## Screening of crystals that contain oxygen for a set band gap

This search looks among 15 crystals that contain oxygen for a band gap of 2.16 eV, within 0.20 eV, calculating one candidate at a time with PBE in VASP 6.6.1.

Values of the formation energy from earlier calculations are collected below for all candidates.

```
candidate	structure	formation energy (eV/atom)
La2YGaO6	R-3	-3.0459
YScSiGeO7	P1	-2.8948
In2CO	Imma	0.0721
VWCO	P3m1	-0.5179
NaRu2BiO6	Cmm2	-1.0646
GeSnO4	I-4m2	-1.5239
LaLu2SbO6	R32	-2.8922
Li3AuO2	R-3c	-1.3113
HfPbO3	P4mm	-2.5795
CsKH4SO5	Cm	-1.3683
Au5Pb2O6	P-31m	-0.3004
CaZnO2	P-6m2	-2.0320
MgZnSnO4	Pmc2_1	-1.8637
NaAgN2O4	Cm	-0.5286
KScHf2O6	P4/mmm	-2.9818
```

Guiding the choice here is a trend from earlier results for crystals that contain oxygen, in which a higher formation energy mostly comes with a smaller band gap.

The search begins with Au5Pb2O6, which gives 0.00 eV. Too low. Next comes MgZnSnO4, whose formation energy is lower at -1.8637 eV/atom, and it gives 1.57 eV. A straight line through the last two results puts the target at a formation energy of about -2.4512 eV/atom. Of those left, HfPbO3 comes nearest (-2.5795 eV/atom), and it gives 2.29 eV. The search is complete, since this crystal's result is within the tolerance.